Finding a target net spin moment per atom among crystals that contain praseodymium

The task is to find which of 11 crystals that contain praseodymium has a net spin moment per atom of 0.327 μB, within 0.010 μB. We calculate the net spin moment per atom for one candidate at a time with PBEsol in FLEUR.

From earlier calculations we already know the density of states near the Fermi level of every candidate. The values are collected here:

<table>
<tr><th>candidate</th><th>structure</th><th>DOS within 0.2 eV of the Fermi level (states/eV per atom)</th></tr>
<tr><td>PrTl2Cd</td><td>Heusler</td><td>2.229</td></tr>
<tr><td>Pr2CuO4</td><td>I4/mmm</td><td>1.943</td></tr>
<tr><td>PrB6</td><td>Pm-3m</td><td>1.729</td></tr>
<tr><td>PrBi2ClO4</td><td>P4/mmm</td><td>1.072</td></tr>
<tr><td>PrAl2Au2</td><td>P4/nmm</td><td>2.997</td></tr>
<tr><td>PrN</td><td>rock salt</td><td>3.403</td></tr>
<tr><td>PrCdHg2</td><td>Heusler</td><td>2.457</td></tr>
<tr><td>PrBi2IO4</td><td>P4/mmm</td><td>1.062</td></tr>
<tr><td>PrBi2BrO4</td><td>P4/mmm</td><td>1.064</td></tr>
<tr><td>PrO2</td><td>fluorite</td><td>2.595</td></tr>
<tr><td>PrAl3Cu</td><td>I4mm</td><td>1.892</td></tr>
</table>

The choice is guided by what earlier results show for crystals that contain praseodymium: where the density of states near the Fermi level is higher, the net spin moment per atom is mostly larger as well.

First we calculate PrCdHg2 and get 0.573 μB. To bring the result down, we choose PrB6, whose density of states near the Fermi level of 1.729 states/eV per atom is lower. Its result is 0.321 μB. That matches the target within the tolerance, and the search ends with this crystal.